The aim here is to find the biaxial strain in the (001) plane at which the strain normal to the plane of Zr2HfTiO8 (Pm) reaches 3.06 %, to within 0.30 %. This was done with calculations using PBE in CP2K 2026.2. The calculations were limited to the settings -3, -1.5, +1.5 and +3 %. Any answer therefore refers to one of these values rather than to a point in between.

The search began with a run at +1.5 %, giving -2.35 %. It is known that a crystal that is stretched in a plane usually gets thinner across it. As the result up to this point was too low, this pointed towards -3 %, which gave 3.73 %. The target lies between the results at -3 % and +1.5 %, so the next run was at -1.5 %, between the two. It gives 2.37 %. Although 3.06 % falls between the results for the adjacent settings -3 % and -1.5 %, neither result is within the tolerance, so no suitable setting was found. The best available is -3 %, which gives 3.73 %. A linear estimate between the two places the target at about -2.3 %.